Using UPET with PET-OMat-S, we search for the strain along [0001] under uniaxial stress at which the volume per atom of NiCu (R-3m) comes to 11.16 Å³ within 0.01 Å³. We can run calculations at -1.5, 0, +1.5 and +3 %, and at no other settings.

The first run, at +3 %, gives 11.36 Å³. It is well established that stretching a crystal usually gives it more volume. With the current value too high, the sensible next choice is +1.5 %, and it yields 11.26 Å³. From a linear estimate based on the last two runs, the target lies at about 0.0 %. Running at 0 %, the nearest available setting, yields 11.16 Å³. The result falls within the tolerance, which completes the search in three runs.